### Finding the biaxial strain in its plane that gives ZrPbBr6 (single layer) a chosen band gap

We vary the biaxial strain in its plane for ZrPbBr6 (single layer). The goal is a band gap of 2.65 eV, within 0.01 eV. The calculations use LDA in GPAW with local orbitals. These calculations start from structures relaxed with r2SCAN. The runs are limited to -3, -1.5, 0, +1.5 and +3 %.

We start at 0 %. The result is 2.62 eV.

The value is too low. To find the direction, we try -3 %. This gives 2.54 eV.

The last two runs give a linear estimate of about +1.1 %. The nearest available setting is +1.5 %. There we get 2.65 eV.

The tolerance is met. The search took three runs in total.